The aim is to find the strain along [100] under uniaxial stress at which the volume per atom of Si3Ge2Sn (Imm2) reaches 22.94 Å³, within 0.02 Å³. This is determined from PBEsol calculations in GPAW 26.7.0. Only the following settings can be computed: -2.4, -1.6, -0.8 and 0 %.

A first run at 0 % yields 23.16 Å³. The value so far is too high. Since stretching a crystal usually gives it more volume, the next setting is −1.6 %, which gives 22.94 Å³. The result lies close enough to the target of 22.94 Å³, so no further run is needed.